Target: a mean nearest-neighbour distance of 2.3993 Å within 0.0400 Å, among 15 crystals of four elements. Each candidate was calculated individually with AM05 using SIESTA.

Each candidate is listed below with its mean atomic mass, which was available before the search.

| candidate | structure | mean atomic mass (u) |
|---|---|---|
| KBaI2Br | P4/mmm | 102 |
| MgZn5Cd2O8 | Pm | 44 |
| Lu2CdSiO6 | R-3 | 59 |
| MgZr2N3Cl | P4/mmm | 41 |
| LaB2BrO4 | P-1 | 38 |
| AlGa3As3P | Cm | 61 |
| CsTlSnF6 | P3m1 | 63 |
| Zr2HfTiO8 | C222 | 45 |
| Mg2Zn5CdO8 | Pm | 38 |
| NbAlNiRu | P4mm | 70 |
| CsYCdSe3 | Cmcm | 95 |
| GaIn2AsP2 | Cm | 73 |
| MgPb2Se2S | Immm | 105 |
| LaCuSO | P4/nmm | 63 |
| CsLiCrO4 | F-43m | 37 |

For crystals of four elements, earlier results indicate that the mean nearest-neighbour distance tends to be larger when the mean atomic mass is higher. This was used to select the next candidate. First, NbAlNiRu was calculated. The result is 2.5667 Å. The result is too high. The next candidate, AlGa3As3P, has a lower mean atomic mass (61 u) and gives 2.4219 Å. This crystal meets the criterion, and the search stops here.